# ZnCdO2 (R3m): which biaxial strain in the (0001) plane gave the volume per atom we were after

The question was at which biaxial strain in the (0001) plane the volume per atom of ZnCdO2 (R3m) would reach 14.47 Å³, within 0.02 Å³, and we answered it with PET-OMat-S calculations in UPET 0.3.1. Only the settings -1, -0.5, 0, +0.5 and +1 % are admissible for the calculations.

We started at 0 % and got 14.60 Å³. Since stretching a crystal usually gives it more volume, and our value was too high, we went to -1 % next. It came out at 14.42 Å³. Joining the last two results with a straight line pointed to about -0.72 % for the target. The run at -0.5 %, the nearest available setting, gave 14.51 Å³. The target, 14.47 Å³, fell between the results for -1 % and -0.5 %, two settings right next to each other. Neither result was close enough, so the search stopped there. The best we had was -0.5 %, at 14.51 Å³. Interpolating linearly, we estimated that the target lay at about -0.72 %.